# Crystals that contain oxygen: search for a set band gap

Which of 9 crystals that contain oxygen had a band gap of 3.75 eV, to within 0.10 eV, was determined by calculating one candidate at a time with PBE in CP2K 2026.2.

Before the search, the formation energy of each candidate was known from earlier calculations. The values were these.

```
candidate,structure,formation energy (eV/atom)
ZrSiGe2O8,C2,-2.1820
ScAl2GaO6,P2_1/c,-2.6280
CaNi2O4,I4_1/a,-1.3832
RbW2O6,Fd-3m,-2.2016
Ga4GeO8,C2/m,-1.7311
LuScTa2O8,Cm,-3.2396
HfPbO3,Cmcm,-2.6193
LaScAl2O6,Imm2,-3.1690
LiAg2AsO4,I-42m,-0.9164
```

For crystals that contain oxygen, earlier results showed that the band gap was mostly smaller where the formation energy was higher. The search made use of this. The first candidate was CaNi2O4, with a band gap of 0.52 eV. The result fell short of the target, and LaScAl2O6, whose formation energy was -3.1690 eV/atom, was chosen for its lower formation energy. It gave 3.70 eV. With this result, the crystal that had been sought was found after two runs.